We have 10 crystals of space group R3m and want one with a minimum direct gap of 2.4 eV, within 0.1 eV. The minimum direct gap is calculated for one candidate at a time, with HSE06 using VASP. Before these calculations, the structures had been relaxed with another method, PBE.

Each candidate's mean atomic mass is known in advance. The values are as follows.

| candidate | mean atomic mass (u) |
|---|---|
| ZnS | 48.7 |
| Mg2ZnCdO4 | 36.3 |
| HfPbO3 | 86.7 |
| Cu4SnAs10 | 74.8 |
| SrZrO3 | 45.4 |
| SnPbSeS | 109.2 |
| BaYbPBr | 105.3 |
| Si3Ge7 | 59.3 |
| YAlN2 | 36.0 |
| Mg4TeSe3 | 57.7 |

The choice is guided by earlier results for crystals of space group R3m. In these, a higher mean atomic mass mostly comes with a smaller minimum direct gap.

First we calculate YAlN2 and obtain 3.4 eV.

This is too high, so a crystal with a higher mean atomic mass comes next: Mg4TeSe3, with 57.7 u. It gives 2.4 eV.

Since the result lies within the tolerance of the target, this is the crystal we were searching for.